This section identifies which of 12 crystals of space group Pnma reaches an effective electron mass of 0.779 mₑ to within 0.050 mₑ. Each candidate is calculated in turn with rVV10 in the unnamed plane-wave code.

The following table lists the minimum direct gap of the candidates, taken from earlier calculations.

```
candidate  minimum direct gap (eV)
TeH4CN2                       2.43
SeC2S2N2                      2.03
Se2C                          1.92
H4CSN2                        3.16
BiSBr                         1.82
BiSeBr                        1.44
H4CN2O                        4.89
H4SeCN2                       2.76
CS2                           2.79
BiTeBr                        1.15
BiBrO                         2.75
CO2                           6.36
```

The choice of candidates follows a trend from earlier results for crystals of space group Pnma: a larger minimum direct gap mostly comes with a larger effective electron mass.

1. H4CN2O is calculated first and gives an effective electron mass of 0.886 mₑ.
2. Being above the target, the result calls for a smaller minimum direct gap. The next candidate, H4CSN2 at 3.16 eV, gives 1.523 mₑ.
3. The value for H4CSN2 lies further from the target than expected from the minimum direct gap. This shows that the minimum direct gap is not all that counts. The search proceeds. Since the result exceeds the target, the next candidate has a smaller minimum direct gap. This is BiTeBr (1.15 eV), which gives 0.254 mₑ.
4. From the last two results, a linear estimate suggests a minimum direct gap of about 1.98 eV. Among the remaining crystals, SeC2S2N2 (2.03 eV) is closest, and its value is 0.754 mₑ.

This matches the target of 0.779 mₑ, so the search ends with this crystal.